# Adjusting the density of states near the Fermi level of Nb3Sb (Pm-3n) by share of Nb replaced by Ta

At which share of Nb replaced by Ta does Nb3Sb (Pm-3n) have a density of states near the Fermi level of 0.398 states/eV per atom, within 0.006 states/eV per atom? Calculations with LAK in VASP provide the answer. It is worth keeping in mind that the runs are limited to a fixed set of settings, namely 0, 33.3, 66.7, 83.3 and 100 %.

A first calculation at 66.7 % yields 0.437 states/eV per atom. We are above the target, and with only one run the way forward is not clear. At 0 % the value is 0.525 states/eV per atom. From a straight line through the two latest points, the target should lie near 96 %. The closest setting available, 100 %, yields 0.402 states/eV per atom. The result therefore meets the target of 0.398 states/eV per atom within the tolerance, and we end the search.